BaS (rock salt): setting the entropy at 298 K by varying the share of S replaced by Te

The question is at which share of S replaced by Te the entropy at 298 K of BaS (rock salt) reaches 46.6 J/(K·mol of atoms), within 0.5 J/(K·mol of atoms). This is answered by calculations with PBEsol in Quantum ESPRESSO 7.5. Calculations can be carried out at 0, 25, 50 and 100 % only.

At 0 %, a value of 39.1 J/(K·mol of atoms) is obtained. 25 % was taken next, giving 43.3 J/(K·mol of atoms). This follows because the first run, made at an extreme setting, was too low, so only settings on one side were left. A linear estimate from the last two runs puts the target at about 45 %. The closest setting available, 50 %, was used and gives 46.9 J/(K·mol of atoms). The result is close enough to the target of 46.6 J/(K·mol of atoms), and three runs were needed in total.